At which biaxial strain in the (0001) plane does the in-plane stress of Cs6Br4O (R-3c) come to −0.154 GPa, to within 0.030 GPa? Calculations with PBE in Quantum ESPRESSO are used to answer this. Calculations are available only at the following settings: -1.6, -0.8, +0.8 and +1.6 %.

The search begins at +0.8 %, where the result is 0.141 GPa. So far the result is too high. It is known that more stretching needs more tensile stress. The search therefore moves to −1.6 %, which yields −0.309 GPa.

A linear estimate based on the last two results places the target near −0.77 %. The closest setting that can be used is −0.8 %, and it yields −0.148 GPa. This lies within the tolerance around the target of −0.154 GPa, and the search ends after three runs.